The aim here is to find the biaxial strain in its plane at which Bi2S3 (single layer) has an electron affinity of 4.65 eV, within 0.02 eV. The electron affinity was calculated with PBEsol in the unnamed code. Runs could be performed only at -2, -1, 0, +1 and +2 %.

At -1 %, the first calculation yields 4.37 eV.

The value is below the target. Since one run alone cannot tell us which way to go, we tried +1 % next and obtained 4.55 eV.

The linear estimate based on the last two runs is about +2.1 %. At +2 %, the nearest setting available, the result is 4.65 eV.

This is within the tolerance of the target, and the search ends here.